## FeNi3 (Cu3Au type) with the thickness of a film with (111) faces varied to match a required density of states near the Fermi level

For FeNi3 (Cu3Au type), the question was which thickness of a film with (111) faces would bring the density of states near the Fermi level to 1.223 states/eV per atom, within 0.020 states/eV per atom. Runs with PBE in SIESTA were made to settle it. Only 4.1, 6.1, 8.2 and 10.2 Å were open to calculation, so the answer had to be chosen from among these values.

The search started with a run at 10.2 Å, which gave 0.816 states/eV per atom. With the first run at the end of the available range and its result too low, every remaining candidate lay on one side. We took 6.1 Å next and obtained 0.891 states/eV per atom. The last step went the right way but not far enough, so the next run was made further on, at 4.1 Å. It gave 1.216 states/eV per atom. The result was close enough to 1.223 states/eV per atom, within the tolerance, and the search stopped here.